Finding the biaxial strain in the (110) plane at which FeCo (CsCl type) reaches a target density

We want the biaxial strain in the (110) plane at which FeCo (CsCl type) has a density of 8.634 g/cm³. A tolerance of 0.030 g/cm³ is allowed. The runs use PBEsol in VASP. The setting is limited to a fixed set. It can take 0, +1.5, +3 and +4.5 %, and nothing in between.

The search begins at 0 %, where the value is 8.692 g/cm³. The current result is too high. We know that stretching a crystal usually lowers its density. So we move to +3 %. The result there is 8.378 g/cm³.

The results at 0 % and +3 % bracket the target. We try +1.5 %, which lies between them. The value is 8.530 g/cm³. We stop here with no setting found. The results for 0 % and +1.5 % lie on either side of 8.634 g/cm³, and no setting lies between them. Both miss the tolerance. The closest result is 8.692 g/cm³, from 0 %. The target would be reached at about +0.5 % on a straight line.